The strain along [100] under uniaxial stress at which MgZnGeO4 (Imma) reaches the volume per atom I was after

My question here is simple: what strain along [100] under uniaxial stress brings the volume per atom of MgZnGeO4 (Imma) to 10.63 Å³, give or take 0.01 Å³? To find out, I ran PBEsol calculations in GPAW 26.7.0. I could only run the calculations at -2, -1, 0, +1 and +2 %, so the answer has to come from those settings.

I started at 0 % and got 10.59 Å³.

So far the value was too low. It is well established that stretching a crystal usually gives it more volume, so the next setting to try was +2 %, and it gave 10.68 Å³.

Drawing a straight line through the last two results, I expect the target near +0.9 %. I ran the closest available setting, +1 %, and got 10.63 Å³.

Since this is within the tolerance, there was no need for another run.